For CuHgAs (P4/nmm), the pressure is sought that gives a density of 10.247 g/cm³, with a tolerance of 0.040 g/cm³. All runs use PBE in Quantum ESPRESSO. No setting other than 0, 1.5, 3 and 6 GPa can be used in the runs.

At 0 GPa the first result is 9.854 g/cm³. The current result is too low. It is known that pressure raises the density, so the search moves to 1.5 GPa, where the value is 10.081 g/cm³.

On a linear estimate the target lies at about 2.6 GPa. Of the settings available, 3 GPa is nearest. It gives 10.249 g/cm³. This meets the target of 10.247 g/cm³ within the tolerance, and the search stops here.